Task: find the biaxial strain in the (0001) plane at which the mean nearest-neighbour distance of Al2AsP (P3m1) reaches 2.4046 Å, within 0.0010 Å. We answer this with GFN1-xTB calculations in tblite 0.8.0. The available settings are 0, +1, +2 and +3 %. No other values can be used.

The first run is at +3 %. It gives 2.4104 Å.

So far the result is too high. We use a known fact here: stretching a crystal usually moves its atoms apart. This points to +1 %, which gives 2.3965 Å.

From the last two runs, a straight line points to about +2.2 %. We use +2 %, the nearest available setting. The result is 2.4050 Å.

This is close enough to 2.4046 Å. We stop after three runs.

The following table gives each run from the steps above, in the order they were made.

```
strain (%)  mean nearest-neighbour distance (Å)
3                                        2.4104
1                                        2.3965
2                                        2.4050
```